### On the strain along a shortest lattice vector under uniaxial stress needed for a given minimum direct gap in Sb2Te2Se (single layer)

Calculations with LDA in FLEUR are used to find at which strain along a shortest lattice vector under uniaxial stress the minimum direct gap of Sb2Te2Se (single layer) comes to 0.875 eV, within 0.005 eV. Before these calculations, the structures were relaxed with another method, PBE. Runs could be performed at 0, +1, +2 and +3 % and at no other settings.

At 0 %, the first run yields 0.890 eV. With the first run placed at the extreme end of the range and its result too high, the search could only move in one direction. +2 % was therefore tried next, giving 0.828 eV.

Since the results at 0 % and +2 % bracket the target, +1 %, which lies between them, comes next and gives 0.875 eV. The result falls within the tolerance, which concluded the search.